Our aim was to tune the biaxial strain in the (11-20) plane until the mean nearest-neighbour distance of Zn3CdSe2S2 (R3m) came within 0.002 Å of 2.393 Å. All runs were done in VASP 6.6.1 with PBEsol. The runs were limited to -1.2, 0, +1.2 and +2.4 %, so no other settings were available to us.

The first run, at 0 %, gives 2.382 Å. Our current value is too low. From physics we expect that stretching a crystal usually moves its atoms apart. Following that, we chose +2.4 %, and it gave 2.406 Å. A straight line through the last two runs reaches the target at about +1.1 %. The nearest setting we can use is +1.2 %, and it gives 2.394 Å. We stopped here, since this result is within the tolerance. In total the search took three runs.

For reference, the following table collects every run described above in the order they were done.

| strain (%) | mean nearest-neighbour distance (Å) |
|---|---|
| 0 | 2.382 |
| 2.4 | 2.406 |
| 1.2 | 2.394 |